We search for the share of Ti replaced by Zr that brings the volume per atom of TiCoSb (half-Heusler) to 16.89 Å³, allowing 0.09 Å³, using PBEsol in the unnamed plane-wave code. Calculations can be done at 0, 25, 50, 75 and 100 % only, which sets the resolution of the answer.

The first run, at 75 %, gives 17.79 Å³.

The first value is too high, and one point gives no direction. The run at 25 % returns 16.89 Å³. With this, the target is met and the search is complete.